One candidate at a time, r2SCAN calculations in the unnamed plane-wave code give the elastic constant C13 of 10 crystals of space group P3m1, with the aim of reaching 30.70 GPa within 2.00 GPa. The following table lists the volume per atom of each candidate, taken from earlier calculations.

<table>
<tr><th>candidate</th><th>volume per atom (Å³)</th></tr>
<tr><td>In3AsP2</td><td>26.642</td></tr>
<tr><td>Al3SbAs2</td><td>24.987</td></tr>
<tr><td>Al2AsP</td><td>21.688</td></tr>
<tr><td>ScAgS2</td><td>20.878</td></tr>
<tr><td>YScInN3</td><td>12.860</td></tr>
<tr><td>Hf2VCN2</td><td>10.928</td></tr>
<tr><td>MgCdHgSe3</td><td>28.201</td></tr>
<tr><td>Zn5HgTe5S</td><td>28.113</td></tr>
<tr><td>AlIn3P3N</td><td>21.721</td></tr>
<tr><td>Al2CuRh</td><td>13.969</td></tr>
</table>

Since earlier results for crystals of space group P3m1 show that those with a larger volume per atom mostly have a lower elastic constant C13, the volume per atom of each candidate offered a guide to where its elastic constant C13 would lie. The search starts with Al3SbAs2, which gives an elastic constant C13 of 33.54 GPa. This is too high, so a crystal with a larger volume per atom is next: In3AsP2, whose volume per atom is 26.642 Å³. It gives 35.73 GPa. The result for In3AsP2 moved away from the target, against the rule of thumb, so the volume per atom is not all that counts. The search continues. With the value too high, a candidate with a larger volume per atom follows. Zn5HgTe5S, whose volume per atom is 28.113 Å³, gives 29.52 GPa. This matches the target of 30.70 GPa, so the search stops with this crystal.